# A screen of crystals that contain titanium for a chosen shear modulus

Which of 17 crystals that contain titanium has a shear modulus of 101 GPa, within 5 GPa? The shear modulus is calculated for one candidate at a time with MACE-MPA-0 in MACE. The table below lists the volume per atom of each candidate, taken from earlier calculations.

| candidate | structure | volume per atom (Å³) |
|---|---|---|
| Ti2GaCu | I4/mmm | 15.16 |
| TiCo2SnO6 | R3 | 11.26 |
| TiAl3Co2 | P-3m1 | 13.68 |
| HfTiC | Cmmm | 14.64 |
| Ti4C3N | Pm-3m | 10.02 |
| ZrTi2VC2N2 | P2/m | 10.34 |
| Rb4TiSe4 | P-43m | 36.77 |
| Ti2MnAl2FeNi2 | P-4m2 | 12.41 |
| TiO2 | rutile | 10.68 |
| TiTaSi2 | Immm | 15.10 |
| TiCdCo6C2 | P4/mmm | 10.85 |
| Hf2TiCo3SiGe2 | Pm | 14.54 |
| ZrTi2NbSi4 | Pm | 15.75 |
| TiAlCo4 | F-43m | 12.15 |
| Ti2CrMo3N6 | P-31m | 9.68 |
| NdTiSO2 | P4/mmm | 15.11 |
| Ba2TiRuO6 | C2/m | 13.76 |

In earlier results for crystals that contain titanium, the shear modulus mostly falls as the volume per atom rises, so that a larger volume per atom goes with a lower shear modulus. The candidates are chosen accordingly.

1. For the first candidate, Ti2CrMo3N6, the calculation gives 173 GPa.
2. The last result exceeds the target, so ZrTi2NbSi4 is calculated next, with a larger volume per atom of 15.75 Å³. It gives 92 GPa.
3. The last two results, joined by a straight line, meet the target at a volume per atom of about 15.08 Å³. Of the remaining crystals, TiTaSi2 (15.10 Å³) is closest. It gives 65 GPa.
4. The calculation for TiTaSi2 did not follow the rule of thumb and moved away from the target. This means the volume per atom does not account for everything, and further candidates are tried. To bring the value up, the next candidate should have a smaller volume per atom. The choice is TiCdCo6C2, at 10.85 Å³, which gives 87 GPa.
5. The result is below the target. The search therefore moves to a crystal with a smaller volume per atom, Ti4C3N (10.02 Å³), which gives 210 GPa.
6. To bring the value down, the next candidate should have a larger volume per atom. The choice is TiO2, at 10.68 Å³, which gives 104 GPa.

This crystal is the one that was looked for, so the search ends here.